The question was at which volume per atom the pressure of W (Pm-3m) reached -21 GPa, within 2 GPa. It was answered with LDA calculations in the unnamed plane-wave code. Runs were available for 16.035, 16.732, 17.484, 18.126, 18.823 and 19.521 Å³, and only for these.

The run at 18.823 Å³ came first and yielded -16 GPa. The value so far was too high. Because a smaller volume means a higher pressure, the next run used 19.521 Å³, which gave -21 GPa. This lay close enough to -21 GPa, and the search was ended after two runs.